Protocol: the share of Al replaced by In needed for a target mean nearest-neighbour distance of AlN (wurtzite)

Using CP2K with PBE+D3(BJ), I determine at which share of Al replaced by In the mean nearest-neighbour distance of AlN (wurtzite) is 2.18 Å, to within 0.01 Å. The set of settings I can compute is fixed to 0, 25, 50, 75 and 100 %, and no other setting can be checked.

I begin with a run at 25 % and obtain 1.91 Å.
Too low so far. Since a single point does not tell me the direction, I run at 50 % as well and obtain 1.96 Å.
The direction was right, but the step too short. At 75 %, further on, the result is 2.06 Å.
The last step went the right way, but not far enough. I go on to 100 % and obtain 2.18 Å.
This is within the tolerance, so I stop here.